# Finding the biaxial strain in the (10-10) plane that gives Mg2Zn2CdO5 (R3m) a desired mean nearest-neighbour distance

The question addressed here is at which biaxial strain in the (10-10) plane the mean nearest-neighbour distance of Mg2Zn2CdO5 (R3m) reaches 1.997 Å, within 0.001 Å, and it is answered by PET-OMAD-S calculations in UPET 0.3.1. Calculations are available only at 0, +0.75, +1.5 and +2.25 %, so the answer can be given only in terms of these settings.

At 0 %, the initial run produces 1.984 Å. It is established that stretching a crystal usually moves its atoms apart. As the value found up to this point is too low, the search continued at +1.5 %, where the calculation gave 1.995 Å. The last step went in the right direction but not far enough, so the next run is made further on, at +2.25 %, giving 2.001 Å. The search ends without a setting that meets the tolerance. The target of 1.997 Å lies between the results at the neighbouring settings +1.5 % and +2.25 %, yet neither comes close enough, the nearer being +1.5 % with 1.995 Å. A straight line between the two results would reach the target at about +1.75 %.